**Tuning the formation energy of PdWGe (P-62m) by share of Ge replaced by Si**

For PdWGe (P-62m), the formation energy should reach -0.0566 eV/atom, give or take 0.0100 eV/atom. The setting varied is the share of Ge replaced by Si, and each run uses PBEsol in VASP. Runs are available only at the following settings: 0, 33.3, 66.7 and 100 %.

Starting at 100 %, the calculation gives -0.2444 eV/atom. A first run at the edge of the range gave too low a value. There is nothing further out to try, so the search moves inward to 33.3 %, which yields -0.0581 eV/atom. That falls within the tolerance, which completes the search in two runs.